My aim was to find the strain along [0001] under uniaxial stress for which the mean nearest-neighbour distance of ZrNb2V3N6 (P3m1) comes to 2.141 Å with an accuracy of 0.001 Å. I did this with PBE in Quantum ESPRESSO. The settings available to me were -1, 0, +1 and +2 %, and no others.

At 0 %, where I began, the value came out as 2.136 Å.
The value so far was too low. Since stretching a crystal usually moves its atoms apart, I moved to +1 %, which gave 2.141 Å.
That is close enough to the target of 2.141 Å, and the search ended after two runs.